**Fluorine-doped crystals that contain nitrogen: selection by maximum gap near the Fermi level**

Among 10 fluorine-doped crystals that contain nitrogen, a crystal is sought whose maximum gap near the Fermi level equals 3.23 eV, within 0.07 eV. Each candidate is calculated in turn with r2SCAN in the unnamed plane-wave code.

The following table lists the distance to the site's neighbours of each candidate, known from earlier calculations.

| candidate | crystal structure | defect | mean distance to neighbours (Å) |
|---|---|---|---|
| Hf3N4 | I-43d | F-doped, cell of 28 atoms | 2.563 |
| MgSiN2 | Pna2_1 | F-doped, cell of 32 atoms | 1.874 |
| GaN | zinc blende | F-doped, cell of 32 atoms | 2.239 |
| CuPN2 | I-42d | F-doped, cell of 32 atoms | 1.917 |
| Zr2SN2 | P6_3/mmc | F-doped, cell of 40 atoms | 2.965 |
| BN | wurtzite | F-doped, cell of 72 atoms | 1.837 |
| GeN2 | Pa-3 | F-doped, cell of 24 atoms | 2.024 |
| TaNO | P2_1/c | F-doped, cell of 24 atoms | 2.183 |
| Hf3Ti3N4O6 | Amm2 | F-doped, cell of 48 atoms | 2.174 |
| ZnGeN2 | Pna2_1 | F-doped, cell of 32 atoms | 2.221 |

For fluorine-doped crystals that contain nitrogen, earlier results indicate that the maximum gap near the Fermi level is mostly smaller where the distance to the site's neighbours is larger. This trend guides the choice.

The first candidate is F-doped Hf3Ti3N4O6, with a calculated maximum gap near the Fermi level of 2.36 eV.

This is too low, so a crystal with a smaller distance to the site's neighbours comes next: F-doped BN, whose distance to the site's neighbours is 1.837 Å. It gives 3.24 eV.

The result matches the target of 3.23 eV within the tolerance, so this is the crystal that was looked for.